### Setting the pressure to obtain a given c-axis Drude plasma energy for VNi3 (I4/mmm)

Using PBE in VASP, we determine the pressure at which VNi3 (I4/mmm) attains a c-axis Drude plasma energy of 3.673 eV, to within 0.010 eV. We compute this quantity only at 0, 4, 8 and 16 GPa.

We start at 0 GPa and obtain 3.628 eV. Because the first run sits at an extreme setting and its value falls short of the target, every remaining candidate lies on one side. The next run uses 8 GPa and yields 3.740 eV. A linear estimate from the last two runs puts the target near 3.2 GPa, so we run at 4 GPa, the closest available setting, and obtain 3.679 eV. The result meets the tolerance, and no further runs are needed.